**A target minimum optical phonon frequency among crystals that contain phosphorus**

Which of 14 crystals that contain phosphorus has a minimum optical phonon frequency of 126.4 cm⁻¹, within 10.0 cm⁻¹? The minimum optical phonon frequency is calculated with r2SCAN in the unnamed code, one candidate at a time.

The following table shows the volume per atom of each candidate. These values come from earlier calculations.

\begin{tabular}{lr}
\hline
candidate & volume per atom (Å³) \\
\hline
Ga3In2P5 (R3m) & 22.42 \\
Mn2P (I4/mcm) & 10.58 \\
Ga5SbAsP3 (R3m) & 22.36 \\
NaHgP (P6\_3mc) & 25.49 \\
In4SbAsP2 (I-42m) & 28.61 \\
B2PN (Pmn2\_1) & 8.66 \\
In3AsPN (P3m1) & 23.00 \\
Al3In2AsP4 (R3m) & 23.00 \\
Al3AsP2 (P3m1) & 21.30 \\
B2PN (P-4m2) & 8.71 \\
Co2P (antifluorite) & 11.09 \\
Cd2Ge2AsP3 (C2) & 23.12 \\
Ga4Sb3P (P-43m) & 26.49 \\
NiMoP2 (P6\_3/mmc) & 13.38 \\
\hline
\end{tabular}

For crystals that contain phosphorus, the volume per atom and the minimum optical phonon frequency tend to move in opposite directions. Earlier results show that a larger volume per atom mostly means a lower minimum optical phonon frequency. The search follows that hint.

We start with Mn2P. The calculation gives 175.9 cm⁻¹. This is above the target. A candidate with a larger volume per atom should help, and NiMoP2 has one, at 13.38 Å³. Its result is 119.7 cm⁻¹. The result falls within the tolerance. This is the crystal the search set out to find.